Question for this entry: which of the 12 crystals of space group Pmm2 reaches a density of 8.215 g/cm³ (within 0.200 g/cm³)? Each candidate gets its own r2SCAN calculation in VASP. For each candidate I already have the mean atomic mass:

```
candidate   mean atomic mass (u)
Cu4Ag3Pt                   96.61
Ti2SnPb3O9                 65.34
TiTaSiGe                   82.38
MgGeCS                     35.25
Zr2AlAgO6                  41.33
ZrTi2Pb3O9                 63.50
KAlTeS                     56.44
Ge5Pb3                    123.09
BaZr2SnO6                  53.45
BaLi4MgSi2                 30.70
Sr2CdGeO5                  48.92
Al4SbAs2P                  51.31
```

From what I have seen before for crystals of space group Pmm2, the mean atomic mass and the density tend to rise together. I pick candidates on that basis.

First run: Cu4Ag3Pt, with a density of 11.304 g/cm³. Too high. I moved to Ti2SnPb3O9, whose mean atomic mass is lower (65.34 u), and got 8.286 g/cm³. Good enough: this crystal meets the target, and it took two runs.